Goal: find the share of Mg replaced by Li that gives MgAg (CsCl type) a maximum zone-centre vibration frequency of 311.65 cm⁻¹, to within 3.00 cm⁻¹. Method: PET-OMat-S in UPET. The available settings are 0, 25, 50, 75 and 100 %. No other values can be run.

The first run is at 50 %. It gives 304.21 cm⁻¹. Too low. With one point the direction is unclear. A second run at 0 % gives 236.35 cm⁻¹. The value moved away from the target. So we go the other way, to 100 %. This gives 325.29 cm⁻¹. From the last two runs, a linear estimate gives about 85 %. The closest setting we can use is 75 %. This gives 312.23 cm⁻¹. Close enough. The search stops after four runs.